We look among 15 crystals that contain tin for one whose mean nearest-neighbour distance is 2.969 Å, to within 0.040 Å. Each candidate is calculated separately with MACE-MPA-0 in MACE.

Known beforehand, the mean atomic mass of the candidates:

```
candidate    structure  mean atomic mass (u)
BaMgSn2O6       P4/mmm                  49.5
SnPb3TeS3       P4/mmm                 120.5
ZnSnN2            R-3m                  53.0
Ti2SnPb3O9          Cm                  65.3
SrAlSn        P6_3/mmc                  77.8
MnCoSn2         P6/mmm                  87.8
CdCu2Sn          P-6m2                  89.6
Co3Sn2S2          R-3m                  68.3
SnS               Pnma                  75.4
Ba2SnO4           Pbam                  65.3
CuAuSn2          P-3m1                 124.5
Ni3CuAg2Sn2         Pm                  86.6
Zr2NbSnO8        P-4m2                  43.5
MgSnN2            Ima2                  42.8
Si2GeSn3O12         P1                  37.6
```

Earlier results on crystals that contain tin link the two properties. Where the mean atomic mass is higher, the mean nearest-neighbour distance is mostly larger as well, and this guides which candidate to try.

We start with Ba2SnO4, which gives 2.289 Å.

Below target. Next is SnPb3TeS3, with a higher mean atomic mass of 120.5 u. Result: 3.006 Å.

That fits, so the search stops with this crystal after two runs.